**On the choice of pressure that gives CdSiN2 (R3m) a desired mean nearest-neighbour distance**

For CdSiN2 (R3m), the aim is to find the pressure at which the mean nearest-neighbour distance comes to 1.8280 Å within 0.0020 Å. Calculations with PBE+D3, carried out in CP2K, settle the matter. The search is confined to the settings 0, 4, 8 and 16 GPa, since these are the only ones at which a run can be made.

Starting at 0 GPa, one obtains 1.8391 Å. It is known that pressure usually brings the atoms closer together. With the current value too high, this fixes the side on which the search must continue, and the run with 8 GPa returned 1.8172 Å. On a linear estimate based on the last two runs the target lies at roughly 4.1 GPa. Of the settings available, 4 GPa comes closest, and there the result is 1.8275 Å. With this value inside the tolerance, the search comes to an end.